Picking one of the crystals of space group Pm that contain oxygen by its effective electron mass

The task is to find which of 14 crystals of space group Pm that contain oxygen has an effective electron mass of 0.50 mₑ, within 0.10 mₑ. The effective electron mass is calculated one candidate at a time with PBEsol in VASP 6.6.1. Here is the minimum direct gap of each candidate, taken from earlier calculations:

```json
[
  {"candidate": "ScAl3O6", "minimum direct gap (eV)": 3.277},
  {"candidate": "Cs2PNO6", "minimum direct gap (eV)": 2.985},
  {"candidate": "HfTi3O8", "minimum direct gap (eV)": 3.149},
  {"candidate": "Zr2SiGeO8", "minimum direct gap (eV)": 2.318},
  {"candidate": "Cd2SeSO6", "minimum direct gap (eV)": 3.305},
  {"candidate": "ZrSi2GeO8", "minimum direct gap (eV)": 1.528},
  {"candidate": "BaSn2PbO6", "minimum direct gap (eV)": 1.059},
  {"candidate": "Ba2TeSeO6", "minimum direct gap (eV)": 3.110},
  {"candidate": "TaNbBi2O8", "minimum direct gap (eV)": 2.523},
  {"candidate": "Al2GaBiO6", "minimum direct gap (eV)": 2.722},
  {"candidate": "HfSiSn2O8", "minimum direct gap (eV)": 1.901},
  {"candidate": "Zn2AlGa2InO8", "minimum direct gap (eV)": 1.463},
  {"candidate": "Si2GeSnO8", "minimum direct gap (eV)": 2.280},
  {"candidate": "TaNbP2O10", "minimum direct gap (eV)": 2.283}
]
```

For crystals of space group Pm that contain oxygen, earlier results suggest a trend: the minimum direct gap and the effective electron mass tend to rise together, so those with a larger minimum direct gap mostly have a larger effective electron mass. This guides which one to pick. I started with Cd2SeSO6, which gives 0.99 mₑ. The value is too high. Going to a smaller minimum direct gap leads to Cs2PNO6 at 2.985 eV, which gives 1.02 mₑ. This time the rule of thumb failed: Cs2PNO6 ended up further from the target. Clearly there is more to it than the minimum direct gap, but the search continues. To bring the value down, I turned to a crystal with a smaller minimum direct gap. That was TaNbBi2O8, at 2.523 eV, which gave 1.07 mₑ. Against expectation, the result for TaNbBi2O8 is further from the target. The minimum direct gap is evidently not the whole story, so the search continues. Since the value is too high, the search moves to a smaller minimum direct gap. HfSiSn2O8, with 1.901 eV, gives 0.31 mₑ. Drawing a straight line through the last two points, the target should lie near a minimum direct gap of 2.057 eV. The closest remaining candidate is Si2GeSnO8 at 2.280 eV, which gives 0.33 mₑ. The value is too low. Going to a larger minimum direct gap leads to Zr2SiGeO8 at 2.318 eV, which gives 0.53 mₑ. This is close enough to the target of 0.50 mₑ, so the search ends here, after six runs.